# Which biaxial strain in its plane sets the band gap of W3Se2S4 (single layer) to a given value

For W3Se2S4 (single layer), I searched for the biaxial strain in its plane that gives a band gap of 1.42 eV within 0.07 eV, using PBEsol in GPAW 26.7.0. Only 0, +1.5, +3 and +4.5 % can be run, and nothing in between.

The initial calculation at 0 % gives 1.87 eV.

Too high at the extreme setting means the remaining settings are all on one side. The next run uses +1.5 % and returns 1.63 eV.

Fitting a line through the last two results puts the target near +2.8 %. I ran the nearest setting, +3 %: 1.27 eV.

The search ends without a setting inside the tolerance. 1.42 eV lies between the results of the neighbouring settings +1.5 % and +3 %. Of the two, +3 % is closer, with 1.27 eV. Drawing a straight line between both results gives about +2.4 % at the target.